GaBP2 (R3m): finding the strain along [11-20] under uniaxial stress that gives the wanted volume per atom

We want the volume per atom of GaBP2 (R3m) to be 15.73 Å³, give or take 0.02 Å³. The setting we change is the strain along [11-20] under uniaxial stress. Each run is a PET-MAD-S 1.6 calculation in UPET. The calculations can be done at 0, +1.5, +3 and +4.5 %. No other settings are available.

The first try is at +1.5 %, and it gives 15.86 Å³. With the value too high, we look to what we know: stretching a crystal usually gives it more volume. This points to 0 %, which gives 15.72 Å³. That is within the tolerance, so the search stops here. An interpolation between the runs puts exactly 15.73 Å³ at roughly +0.11 %.